Searching crystals of three elements for a wanted Fermi velocity

Suppose we want a crystal with a Fermi velocity of 6.50 ×10⁵ m/s, give or take 0.20 ×10⁵ m/s, among 14 crystals of three elements. We calculate the Fermi velocity of the candidates one by one with BLYP, using SIESTA 5.4.2. Before these calculations, the structures had been relaxed with another method, PBEsol.

For each candidate we already know the mean atomic mass, as the following table shows.

```
candidate     structure  mean atomic mass (u)
CoNiRu2            P3m1                 79.94
TaNbMo2            C2/m                116.44
Fe2CoPt            Pmmm                 91.43
MnNi2Sn         Heusler                 72.76
V2MnFe           P4/mmm                 53.17
LiMgBi     half-Heusler                 80.08
NiMoSi     half-Heusler                 60.91
Co2AsI            P-6m2                 79.92
AlFe2Co          P4/mmm                 49.40
YGaN2            P4/mmm                 46.66
TaNbN              P3m1                 95.95
TiFeSb     half-Heusler                 75.16
TaRhRu2          P4/mmm                121.50
ZrMoN2            P-6m2                 53.80
```

To choose among the candidates, we relied on a trend seen in earlier results for crystals of three elements: a higher mean atomic mass mostly goes with a higher Fermi velocity.

First we calculate ZrMoN2, which gives 2.56 ×10⁵ m/s.

This is too low, so we next take a crystal with a higher mean atomic mass: TaNbMo2, whose mean atomic mass is 116.44 u. It gives 7.00 ×10⁵ m/s.

We need to bring the value down, so the next crystal should have a lower mean atomic mass. We pick TaNbN (95.95 u) and get 6.37 ×10⁵ m/s.

This crystal is therefore the one we set out to find, with 6.50 ×10⁵ m/s as the target, and no further candidates needed checking.